### The effective hole mass across crystals that contain magnesium and how to locate a target value

Which of these 11 crystals that contain magnesium has an effective hole mass of 3.65 mₑ, within 0.02 mₑ? We calculate the effective hole mass with PBE in VASP, one candidate at a time.

From earlier calculations we already know the minimum direct gap of every candidate. These values are collected in the following table.

<table>
<tr><th>candidate</th><th>structure</th><th>minimum direct gap (eV)</th></tr>
<tr><td>Mg4CdSe4S</td><td>Imm2</td><td>2.2</td></tr>
<tr><td>MgCd4Se5</td><td>R3m</td><td>0.7</td></tr>
<tr><td>Mg3Zn2Hg3S8</td><td>C2/m</td><td>1.6</td></tr>
<tr><td>MgZn2Te2Se</td><td>P3m1</td><td>0.5</td></tr>
<tr><td>BaMgTe4</td><td>P2_1/c</td><td>1.1</td></tr>
<tr><td>MgCd2HgTe4</td><td>Amm2</td><td>0.3</td></tr>
<tr><td>Mg2PbSe2S</td><td>P-3m1</td><td>1.5</td></tr>
<tr><td>MgSnTeSe</td><td>P3m1</td><td>0.5</td></tr>
<tr><td>Mg5ZnSe6</td><td>R3</td><td>2.3</td></tr>
<tr><td>MgZn4Te5</td><td>R3m</td><td>1.1</td></tr>
<tr><td>Mg2SiCO6</td><td>R32</td><td>4.5</td></tr>
</table>

The search is guided by a trend seen in earlier results for crystals that contain magnesium, where a larger minimum direct gap mostly goes with a larger effective hole mass. For Mg5ZnSe6, our first candidate, the calculation gives 0.49 mₑ. To bring the result up, we pick a crystal with a larger minimum direct gap, namely Mg2SiCO6 at 4.5 eV. The calculation gives 3.64 mₑ. This crystal meets the target of 3.65 mₑ within the tolerance, so it is the one we were looking for. The search took two runs.